Which of 8 films with (11-20) faces has a net spin moment per atom of 0.82 μB, within 0.03 μB? To answer this, the net spin moment per atom is computed for each candidate in turn, with LDA in VASP.

The candidates and their mean nearest-neighbour distances, taken from earlier calculations, are as follows.

```
candidate,crystal structure,film,mean nearest-neighbour distance (Å)
MnTe(11-20),NiAs type,8.1 Å,2.56
NiPt(11-20),R-3m,6.7 Å,2.48
MnSiSb2(11-20),P3m1,4.0 Å,2.63
NaSmS2(11-20),R-3m,4.0 Å,2.61
CrCuSe2(11-20),R3m,5.5 Å,2.34
LaNdO3(11-20),P3m1,3.8 Å,2.18
CoAg(11-20),WC type,6.6 Å,2.40
NaFeO2(11-20),R-3m,4.3 Å,1.94
```

For films with (11-20) faces, a larger mean nearest-neighbour distance has in earlier results usually been accompanied by a larger net spin moment per atom. The next candidate was selected accordingly.

The first candidate is LaNdO3(11-20), with a calculated net spin moment per atom of 0.60 μB. The value falls short of the target. The next candidate therefore has a larger mean nearest-neighbour distance: CrCuSe2(11-20), at 2.34 Å, which gives 0.75 μB. The straight line through the two latest results indicates a mean nearest-neighbour distance of about 2.41 Å. Among those left, CoAg(11-20), at 2.40 Å, is nearest. It yields 0.80 μB. As the result lies within the tolerance, the search ended with this crystal.